Using VASP at the HSE06 level, I search 15 crystals of three elements for a minimum direct gap of 3.34 eV, with a tolerance of 0.20 eV, calculating one candidate at a time. Before these calculations, I relaxed the crystal structures with a different method, PBEsol. The following table lists the mean atomic mass of all candidates, which is known beforehand.

| candidate | mean atomic mass (u) |
|---|---|
| SnSiO4 (P2_1/c) | 35.1 |
| Sr2PH (P3m1) | 51.8 |
| ZnCdTe2 (I-42d) | 108.2 |
| Y3AlO6 (R3) | 39.0 |
| In3SbP2 (Imm2) | 88.0 |
| TiPdGe (half-Heusler) | 75.6 |
| Al2GaAs3 (I-4m2) | 58.1 |
| Zr3HfO8 (C222) | 48.3 |
| Si3GeC4 (P3m1) | 25.6 |
| Cd3SeS2 (P3m1) | 80.1 |
| ZrHfO4 (I-4m2) | 55.6 |
| TaVO5 (P2_1/m) | 44.6 |
| GaInN2 (R-3m) | 53.1 |
| TaAlO4 (Cmmm) | 45.3 |
| Al2SbP (P-4m2) | 51.7 |

I guide the selection by a trend seen in earlier results for crystals of three elements: a higher mean atomic mass mostly comes with a smaller minimum direct gap.

I start with TiPdGe, whose minimum direct gap comes out as 2.06 eV. The result falls short of the target. I therefore choose Al2GaAs3, whose mean atomic mass is lower at 58.1 u, and obtain 2.08 eV. With the result below the target, I move to TaVO5, whose mean atomic mass of 44.6 u is lower. The calculation gives 3.21 eV. I therefore take this crystal as the one I was looking for, since its result meets the target within the tolerance. In total I made three runs.